We look for a crystal among 11 chlorine-doped crystals whose change in volume per atom is 1.24 %, to within 0.20 %. Candidates are calculated one by one with PET-OMat-S in UPET. Earlier calculations provide the distance to the site's neighbours for all candidates. They are collected here.

| candidate | crystal structure | defect | mean distance to neighbours (Å) |
|---|---|---|---|
| PbSe2 | I4/mcm | Cl-doped, cell of 24 atoms | 3.0018 |
| Ba2CuSeO2 | P4/mmm | Cl-doped, cell of 24 atoms | 2.2277 |
| HfTiN2 | P4/mmm | Cl-doped, +2% biaxial strain in the (001) plane, cell of 32 atoms | 2.4358 |
| Co2B | I4/mcm | Cl-doped, cell of 24 atoms | 2.2968 |
| MgZnO2 | P3m1 | Cl-doped, cell of 36 atoms | 2.4088 |
| KNbO3 | Amm2 | Cl-doped, cell of 40 atoms | 2.5648 |
| TiNbS4 | Cmmm | Cl-doped, cell of 24 atoms | 2.7934 |
| KB6 | Pm-3m | Cl-doped, cell of 28 atoms | 2.2749 |
| KY2CuS4 | Cmcm | Cl-doped, cell of 32 atoms | 2.9373 |
| Hf3CN2 | Immm | Cl-doped, cell of 30 atoms | 2.5432 |
| Pb3TeS2 | P-3m1 | Cl-doped, cell of 24 atoms | 3.2508 |

For chlorine-doped crystals, earlier results suggest that a larger distance to the site's neighbours usually comes with a smaller change in volume per atom, and the search follows this.

We start with Cl-doped Ba2CuSeO2. Its change in volume per atom is 5.14 %.

The result lies above the target, so the search moves to a larger distance to the site's neighbours. Cl-doped KY2CuS4, at 2.9373 Å, gives 0.17 %.

Drawing a straight line through the last two results, we expect the target near a distance to the site's neighbours of 2.7845 Å. Cl-doped TiNbS4, with 2.7934 Å, is the nearest remaining candidate and gives 1.28 %.

That matches the target of 1.24 %, so this crystal is the one sought.